For Ta2Nb3N5 (P-6m2), we search for the biaxial strain in the (0001) plane that gives a strain normal to the plane of -0.5 % within 0.1 %, using SevenNet-l3i5 in SevenNet 0.13.0. The data set contains runs at -2.4, -1.2, +1.2 and +2.4 % only.

A first run at -1.2 % returns 0.4 %. So far the result is too high. Because a crystal that is stretched in a plane usually gets thinner across it, the next run uses +2.4 % and obtains -1.0 %. A linear estimate from the last two runs puts the target near +1.1 %. We run at +1.2 %, the closest setting available, and obtain -0.5 %. With -0.5 % at +1.2 %, the result lies within the tolerance, and the search ends after three runs.